Searching films that contain aluminium for a given work function

Among 14 films that contain aluminium, we look for one with a work function within 0.06 eV of 4.57 eV. Calculations with PBEsol in GPAW 26.7.0 are run for one candidate at a time. For each candidate the mean nearest-neighbour distance is already known from earlier calculations:

```
candidate         crystal structure                     film  mean nearest-neighbour distance (Å)
LaAl2Pd2(100)                P4/nmm                    6.6 Å                                2.593
ZnAl4Ni(100)                   I422                   12.1 Å                                2.446
Al3Rh(111)               Cu3Au type                    6.7 Å                                2.663
HfAlRu2(110)                      –   9 Å, Al at the surface                                2.616
Mn2ZnAl(110)                 P4/mmm                    5.7 Å                                2.559
Al4CuAu(100)                   I422                    6.2 Å                                2.482
Al3NiCu(11-20)                 P3m1                    4.1 Å                                2.424
Al5Ag(100)                     C2/m                   21.0 Å                                2.817
ZnAl4Pd(11-20)                 R-3m                    4.2 Å                                2.517
Al2Cu(101)                   I4/mcm                    3.8 Å                                2.469
AlPt(001)                     P2_13                    9.7 Å                                2.543
BaSrAlGa3(11-20)               P3m1                    4.4 Å                                2.736
Al2Au(111)             antifluorite                   10.4 Å                                2.584
Li3Al2(10-11)                     –  11 Å, Li at the surface                                2.726
```

Earlier results for films that contain aluminium show that those with a larger mean nearest-neighbour distance mostly have a smaller work function. This guides the choice.

1. Our first choice is Al2Au(111), and its work function is 4.27 eV.
2. To bring the value up, we pick a crystal whose mean nearest-neighbour distance is smaller: AlPt(001), at 2.543 Å. The result is 4.56 eV.

The result for AlPt(001), 4.56 eV, lies within the allowed range around 4.57 eV. The search took two runs.